At which pressure does the lattice parameter b of Ga2InP3 (Imm2) reach 11.7446 Å, to within 0.0200 Å? We answer this with PBEsol calculations in VASP. We can run the calculations at 0, 2, 4 and 8 GPa, and at no other settings.

The first run, at 0 GPa, gives 11.8308 Å.

So far the result is too high, and pressure usually shortens the lattice parameters. That points to 4 GPa as the next setting. It gives 11.6523 Å.

A straight line through the last two runs reaches the target at about 1.9 GPa. The nearest available setting is 2 GPa, which gives 11.7371 Å.

The result lies within the tolerance, and the search is done after three runs.